Question: at which share of Te replaced by S does the lattice parameter a of WMoTe4 (P-6m2) reach 3.596 Å, within 0.020 Å? Calculations with rVV10 in the unnamed plane-wave code answer it. Runs are available only at 0, 25, 50, 75 and 100 %.

First run: 100 %, giving 3.214 Å. First run: extreme setting, value too low. Remaining settings lie on one side. Run at 50 % gives 3.400 Å. That step was too small. The next run goes further, to 25 %. It gives 3.492 Å. The value moved the right way, not far enough. Going on to 0 % gives 3.598 Å. That is close enough to 3.596 Å. Search done after four runs.